# Matching a wanted longitudinal speed of sound among crystals with the half-Heusler structure

In this exercise we look among 14 crystals with the half-Heusler structure for one with a longitudinal speed of sound of 4.9 km/s, within 0.1 km/s. The longitudinal speed of sound is calculated for one candidate at a time with PBE in GPAW. Earlier calculations already give the volume per atom for each candidate, as listed in the following table.

| candidate | volume per atom (Å³) |
|---|---|
| VRuSb | 18.34 |
| LuAuSn | 24.60 |
| IrMoSi | 16.71 |
| LiZnAs | 17.74 |
| TiPtSi | 17.13 |
| ZnAlAu | 18.76 |
| LiMgSn | 22.16 |
| RuMoSi | 16.30 |
| TaRuSb | 19.68 |
| HfPtSi | 18.99 |
| NbRuSb | 19.66 |
| GaCuSi | 16.57 |
| LiScSn | 21.11 |
| YPdBi | 25.30 |

Earlier results for crystals with the half-Heusler structure show that those with a larger volume per atom mostly have a lower longitudinal speed of sound, and we use this to guide the choice of candidates.

We start with IrMoSi, whose longitudinal speed of sound comes out as 5.4 km/s.

The result lies above the target. Following the rule of thumb, we pick a crystal whose volume per atom is larger, namely VRuSb (18.34 Å³), and obtain 5.2 km/s.

A straight line through the last two results puts the target at a volume per atom of about 20.78 Å³. Nearest remaining: LiScSn (21.11 Å³), which gives 4.6 km/s.

From the last two results, a linear estimate gives a volume per atom of roughly 19.72 Å³. Among the candidates left, TaRuSb is nearest with 19.68 Å³. The result is 4.9 km/s.

This matches the target of 4.9 km/s, so the search stops after four runs.